Among 15 crystals that contain zinc, which one reaches a minimum direct gap of 0.93 eV, within 0.10 eV? Candidates are calculated one by one with LDA in GPAW. Structures came from an earlier relaxation with PBEsol.

For all candidates, the mean atomic mass is known beforehand:

| candidate | mean atomic mass (u) |
|---|---|
| ScZnGaO4 (Imma) | 34.9 |
| CaZn2SeS2 (Imm2) | 52.3 |
| Zn3CdTe4 (P-4m2) | 102.4 |
| Ba2ZnWO6 (Fm-3m) | 62.0 |
| Zn3SeS2 (P3m1) | 56.5 |
| MgZnSnO4 (Imma) | 38.9 |
| Zn3HgS4 (P3m1) | 65.6 |
| MgZnO2 (Pmn2_1) | 30.4 |
| ZnBeHgTe3 (P3m1) | 109.6 |
| ZnCd2HgTe4 (P-4m2) | 125.1 |
| MgZnHg2Te4 (Pmm2) | 125.2 |
| TiZnO3 (R-3c) | 32.2 |
| Mg2ZnO3 (I4/mmm) | 27.0 |
| ZnSe2 (Pa-3) | 74.4 |
| MgZnAl4O8 (F-43m) | 23.3 |

Going by earlier results for crystals that contain zinc, those with a higher mean atomic mass mostly have a smaller minimum direct gap. This guides which one to try.

A first run on Mg2ZnO3 yields 3.36 eV.

That is too high, so a crystal with a higher mean atomic mass comes next: Zn3CdTe4, whose mean atomic mass is 102.4 u. It gives 0.87 eV.

This one is within tolerance: Zn3CdTe4 at 0.87 eV. That makes two runs in all.